Among 12 crystals of four elements, we look for a band gap of 1.34 eV, within 0.10 eV. One candidate at a time, HSE06@PBE calculations in GPAW 26.7.0 give the band gap. We take the structures from an earlier relaxation with r2SCAN. For each candidate we already know the mean atomic mass, as listed below.

```
candidate    structure  mean atomic mass (u)
MgZn2TeSe2      Cmc2_1                 73.43
Cs2AlGaS4           C2                 61.35
AlIn7AsP7           Pm                 70.15
La2Lu2N3F3          Pm                 72.68
CdPb3Te2Se2         Cm                143.39
Cd2PbTe2Se        Imm2                127.70
Zn4TeSe2S        P-42m                 72.39
MgCd2TeSe2      Cmc2_1                 89.11
ZnAg2GeS4        I-42m                 60.25
Zn2SiGeN4         P2_1                 35.94
SiGePbO6            P2                 44.88
HgPb2B2O6         R-3m                 66.60
```

Earlier results for crystals of four elements show that those with a higher mean atomic mass mostly have a smaller band gap. We use this to guide the choice. First comes Zn4TeSe2S, with a result of 1.98 eV. Since the value is too high, we try MgCd2TeSe2, which has a higher mean atomic mass (89.11 u). It gives 1.35 eV. The search therefore ends with this crystal as the one we are looking for.